## Lattice parameter a of Al2Ga3N5 (Cm) as a function of share of N replaced by O

Using PET-OMAD-S in UPET, runs at several settings of the share of N replaced by O are made until the lattice parameter a of Al2Ga3N5 (Cm) lies within 0.01 Å of 10.49 Å. The available settings are limited to 0, 6.67, 10 and 20 %.

We start at 10 %, which gives 10.46 Å. This falls short of the target. A second run at 0 % is needed to find the direction, and it gives 10.44 Å.

Drawing a straight line through the last two results gives about 25.0 % for the target. We use 20 %, the nearest available setting, and obtain 10.49 Å. The result lies within the tolerance, so the search stops here.